Target: an in-plane stress of 1.839 GPa for CaSn3Se2S2 (P4/mmm), with a tolerance of 0.200 GPa. We vary the biaxial strain in the (001) plane and calculate each case with PET-OMAD-S in UPET. The available runs are at -2, -1, +1 and +2 % only.

At -1 % the result is -1.509 GPa. So far the result is too low. The physics helps here: more stretching needs more tensile stress. Following that, we run +2 % and obtain 2.478 GPa.

The target lies between the results at -1 % and +2 %, so we try +1 % in between. It gives 1.290 GPa. +1 % and +2 % are neighbouring settings, and the target of 1.839 GPa lies between their results. Neither result is within the tolerance, though. The closer one is +1 %, at 1.290 GPa. A straight line between the two results reaches 1.839 GPa at about +1.5 %.